The biaxial strain in the (0001) plane is sought at which the mean nearest-neighbour distance of Al2PN (R3m) comes to 2.0121 Å, to within 0.0010 Å. Runs use PET-OMat-S+D3(BJ) with UPET 0.3.1. The entries for this crystal cover -2, -1, 0, +1 and +2 % and no other settings.

The search begins at -1 % with a result of 2.0165 Å. The value so far is too high. Since stretching a crystal usually moves its atoms apart, the next run uses -2 %, which gives 2.0114 Å. This is within the tolerance of the target, and the search ends after two runs. Interpolation between the runs puts the exact value of 2.0121 Å at about -1.86 %.